# Searching crystals of space group Pm-3m for a chosen elastic constant C12

Which of 10 crystals of space group Pm-3m has an elastic constant C12 of 159.79 GPa, within 5.00 GPa? We calculate the elastic constant C12 one candidate at a time with SevenNet-0 in SevenNet 0.13.0.

Earlier calculations supply the volume per atom for all candidates. We list them in the table below.

| candidate | volume per atom (Å³) |
|---|---|
| Mg3ZnS4 | 17.57 |
| Cr3GaN | 11.21 |
| Sc3InN4 | 11.88 |
| Ba3SiO | 32.57 |
| YGa3N4 | 11.42 |
| Sr3PbF8 | 17.05 |
| As | 20.32 |
| Nb3VC4 | 10.96 |
| Ca3GeO | 21.29 |
| Fe13Si3 | 11.23 |

We let earlier results guide the choice: for crystals of space group Pm-3m, the elastic constant C12 is mostly lower where the volume per atom is larger.

1. The first candidate is Ca3GeO, and its elastic constant C12 comes out as 36.58 GPa.
2. The value lies below the target, so the next candidate has a smaller volume per atom: Nb3VC4 at 10.96 Å³, giving 192.59 GPa.
3. A straight line through the last two results places the target at a volume per atom of about 13.13 Å³. Among the remaining candidates, Sc3InN4 comes nearest, with 11.88 Å³, and gives 138.33 GPa.
4. We need a smaller volume per atom and take Fe13Si3, with 11.23 Å³. It returns 162.10 GPa.

This meets the target 159.79 GPa, so this crystal is the one we look for. The search ends after four runs.